Finding the biaxial strain in the (001) plane that gives Ge2SnPbSe4 (Pm) a target band gap

The task is to find the biaxial strain in the (001) plane at which Ge2SnPbSe4 (Pm) has a band gap of 0.984 eV, to within 0.010 eV. The calculations use HSE03 in VASP. Before these calculations, the structures had been relaxed with rVV10, which is not the method used for the values here. Keep in mind that runs are possible only at 0, +0.75, +1.5 and +2.25 %.

The starting run at +2.25 % comes out at 1.048 eV. With the first run at one end of the range giving too high a value, the search can only continue toward the other end. The next step is +0.75 %, which yields 0.899 eV. Drawing a straight line through the last two points, we expect the target at about +1.61 %. At +1.5 %, the nearest setting we can use, the result is 0.980 eV. Since this lies within the tolerance, we stop here.

The following table summarises the runs discussed so far, from first to last.

```
strain (%)  band gap (eV)
2.25                1.048
0.75                0.899
1.5                 0.980
```